Matching a wanted volume per atom across crystals that contain caesium

Among 11 crystals that contain caesium, the aim is to find a crystal with a volume per atom of 45.91 Å³, within 1.00 Å³. Each candidate is calculated in turn, using PW91 in VASP.

For all candidates the mean atomic mass is known in advance, as the following table shows.

| candidate | structure | mean atomic mass (u) |
|---|---|---|
| CsBiO3 | cubic perovskite | 77.98 |
| Cs4PbCl6 | R-3c | 86.50 |
| CsSnI3 | cubic perovskite | 126.46 |
| Cs2Al2SO3 | R-3m | 49.98 |
| Cs2Sc2SO3 | R-3m | 54.47 |
| CsCdCl3 | cubic perovskite | 70.33 |
| Cs4PbI6 | R-3c | 136.39 |
| Cs2Ga2SO3 | R-3m | 60.67 |
| CsGeI2Br | Pmmm | 107.85 |
| Cs2PbCl6 | Fm-3m | 76.19 |
| Cs4PbBr6 | R-3c | 110.75 |

The choice is guided by earlier results for crystals that contain caesium, where the volume per atom is mostly larger when the mean atomic mass is higher.

The first candidate is CsGeI2Br, whose volume per atom comes out as 40.52 Å³. The result falls short of the target, so the search moves to CsSnI3, whose mean atomic mass of 126.46 u is higher. It gives 49.93 Å³. Following a straight line through the previous two results, the target should lie at a mean atomic mass near 118.51 u. Of the crystals not yet calculated, Cs4PbBr6 (110.75 u) is closest, giving 45.34 Å³. With this value the crystal meets the requirement, and no further candidates need to be calculated.